Which of 10 crystals that contain gallium has a band gap of 2.12 eV, within 0.10 eV? The band gap is calculated for one candidate at a time with AM05 in SIESTA. The geometries come from an earlier relaxation with PBEsol.

The mean atomic mass of each candidate is already known and is listed below:

```
candidate,mean atomic mass (u)
MnGaNiRh (Pmmm),71.57
ScGaN2 (Pmn2_1),35.67
GaAlN2 (P3m1),31.18
AlGaIn2O6 (R3),42.23
Li2GaAu (F-43m),70.14
GaIn2Sb3 (P3m1),110.77
GaInSb2 (Cm),107.02
ScAl6GaN8 (C2/m),24.29
BaAlGaO3F2 (P-62c),40.00
AlGa2In3N6 (P31m),49.58
```

The choice is guided by a trend seen in earlier results for crystals that contain gallium: those with a higher mean atomic mass mostly show a smaller band gap. First, GaIn2Sb3 is calculated. Its band gap is 0.00 eV. Since the value is too low, the search turns to a lower mean atomic mass, choosing Li2GaAu (70.14 u). It gives 0.00 eV. That is too low, so a crystal with a lower mean atomic mass comes next: GaAlN2, whose mean atomic mass is 31.18 u. It gives 2.88 eV. A straight line through the last two results puts the target at a mean atomic mass of about 41.46 u. Among the crystals left, AlGaIn2O6 comes nearest, at 42.23 u, and gives 2.11 eV. This is the crystal the search was looking for, found after four runs.